The biaxial strain in the (0001) plane at which the density of Ga7P5N2 (R3m) attains 4.27 g/cm³, to within 0.01 g/cm³, is to be determined. For this purpose, calculations are carried out with PET-OMat-S using UPET. The settings open to calculation are restricted to 0, +0.5, +1 and +1.5 %.

A value of 4.38 g/cm³ results from the first run, at 0 %. The value obtained so far is too high. Since stretching a crystal usually lowers its density, the next run is made at +1 %, which gives 4.31 g/cm³.

A straight line drawn through the last two points meets the target at about +1.57 %. The next run is carried out at the nearest available setting, +1.5 %, with the result 4.27 g/cm³. With this result the target of 4.27 g/cm³ is reached within the tolerance, and the search is ended.